Band gap of BPO4 (I-4) as a function of biaxial strain in the (001) plane

The aim is to establish the biaxial strain in the (001) plane for which the band gap of BPO4 (I-4) lies within 0.01 eV of 9.39 eV. To this end, runs at several settings were made with HSE06@PBE in GPAW. Before these calculations, the structures were relaxed with a different method, PBEsol. It should be understood that results can be obtained solely at -1.6, -0.8, 0, +0.8 and +1.6 %.

Starting at 0 %, one obtains 9.42 eV. As the result is too high and its dependence on the setting is not yet known, a second run is carried out at +1.6 %. The value obtained is 9.34 eV. Drawing a straight line through the two most recent results, one expects the target at roughly +0.60 %. At +0.8 %, the nearest setting to this, the value is 9.38 eV. With 9.38 eV at +0.8 %, the target is met after three runs.

A complete list of the runs, arranged in the order in which they were made, is given below.

```
strain (%),band gap (eV)
0,9.42
1.6,9.34
0.8,9.38
```